# Which of the crystals of three elements has the wanted volume per atom

Goal: a volume per atom of 10.88 Å³, within 0.50 Å³, among 15 crystals of three elements. The volume per atom comes from SevenNet-0 calculations in SevenNet, one candidate at a time. Each candidate's mean atomic mass is already available and appears in the table below.

| candidate | structure | mean atomic mass (u) |
|---|---|---|
| BaBiO3 | C2/m | 78.9 |
| TiNbC2 | P4/mmm | 41.2 |
| LaNi2Si2 | I4/mmm | 62.5 |
| SiGeO4 | Cmmm | 27.5 |
| ZrTiO4 | P2_1/c | 33.8 |
| Cu4Ag3Pt | Pmm2 | 96.6 |
| TiAlRu2 | P4/mmm | 69.2 |
| CuOsO3 | R-3c | 60.4 |
| CsPbF3 | cubic perovskite | 79.4 |
| Na5In3O4 | I4/mmm | 43.6 |
| NbAsO4 | Cmmm | 38.6 |
| NbIr6Mo | P-6m2 | 167.8 |
| Cd3Se2S | Cc | 87.9 |
| VMnBi2 | P-3m1 | 131.0 |
| Hf3SnO8 | Amm2 | 65.2 |

The choice is guided by earlier results for crystals of three elements. In these, crystals with a higher mean atomic mass mostly also have a larger volume per atom. The calculation for SiGeO4, the first candidate, gives 8.87 Å³. Too low, so I pick TiNbC2, whose mean atomic mass is higher at 41.2 u. Its result is 10.88 Å³. This is the crystal that was looked for, so the search ends here.